Locating the share of Zr replaced by Hf at which Zr3Si3N8 (R3) attains a target density

We determine the share of Zr replaced by Hf at which the density of Zr3Si3N8 (R3) reaches 7.5 g/cm³ to within 0.1 g/cm³, using PET-OMAD-S calculations in UPET. Runs are available exclusively at 0, 33.3, 66.7 and 100 %, and no intermediate settings were examined.

Starting at 66.7 %, we obtain 6.6 g/cm³.

With the result too low and only one point available, the trend cannot be inferred, so we also calculate at 100 %, obtaining 7.5 g/cm³.

As this matches 7.5 g/cm³ within the tolerance, the procedure is complete after two runs.